I search for the share of Ti replaced by Nb that brings the lattice parameter c of TiB2 (P6/mmm) to 3.224 Å ± 0.001 Å, calculating with BEEF-vdW in VASP 6.6.1. Runs are available at 0, 4.17, 6.25 and 12.5 % and at no other settings.

The first run, at 6.25 %, gives 3.227 Å.

Too high so far. I probe 0 % to see which way the value moves, and obtain 3.221 Å.

A linear estimate from the two latest runs gives about 3.1 %. The closest setting I can use is 4.17 %. It gives 3.224 Å.

This meets the target within the tolerance, which ends the search after three runs.